Which of 9 crystals of space group C2/m has an effective hole mass of 0.53 mₑ within 0.10 mₑ? To answer this, the effective hole mass was calculated candidate by candidate using SCAN in VASP. All crystal structures were relaxed beforehand with r2SCAN. Earlier calculations give the following values of the band gap for the candidates.

```
candidate  band gap (eV)
Lu2Si2O7           5.164
TiO2               3.141
Sc2Si2O7           4.941
Y2Sc2AlN5          0.695
Ba4NbInO8          2.835
HfSiSn2O8          3.072
YSc2AlN4           0.763
HfSiGe2O8          3.022
TaGaO4             4.614
```

For crystals of space group C2/m, earlier results indicate that the effective hole mass tends to be larger when the band gap is larger. This was used to select the next candidate. For Lu2Si2O7, the first candidate, the calculated effective hole mass is 2.67 mₑ. This is above the target, so a crystal with a smaller band gap was chosen next: Ba4NbInO8, whose band gap is 2.835 eV. It gives 1.78 mₑ. To lower the result, a candidate with a smaller band gap was selected: YSc2AlN4, with 0.763 eV. It gives 0.42 mₑ. The search ended without a match. From the results obtained and the selection rule, the target crystal is expected to have a band gap between 0.763 eV and 2.835 eV, but none of the untried candidates falls in this interval. The closest value was obtained for YSc2AlN4, at 0.42 mₑ.